Our target is an elastic constant C12 of 64.74 GPa, within 0.40 GPa, among 9 crystals of space group I-42m. The elastic constant C12 is calculated one crystal at a time with PET-MAD-S 1.6 in UPET. From earlier calculations we already know the mean nearest-neighbour distance of each candidate:

| candidate | mean nearest-neighbour distance (Å) |
|---|---|
| ZnCu2GeS4 | 2.2750 |
| Be2AlCuS4 | 2.1693 |
| Si7Ge | 2.3617 |
| Si7Pb | 2.3981 |
| Cu2AgSbSe4 | 2.4581 |
| Si7Sn | 2.3872 |
| BeAg2SnS4 | 2.2761 |
| TiZnCu2S4 | 2.2965 |
| CdAg2SiS4 | 2.2959 |

We can use a trend from earlier results. For crystals of space group I-42m, the elastic constant C12 is mostly lower where the mean nearest-neighbour distance is larger.

Our first calculation, for CdAg2SiS4, gives 54.05 GPa.

Too low, so we move to a smaller mean nearest-neighbour distance and try Be2AlCuS4 (2.1693 Å), which gives 64.60 GPa.

That is within the tolerance, so the search is over.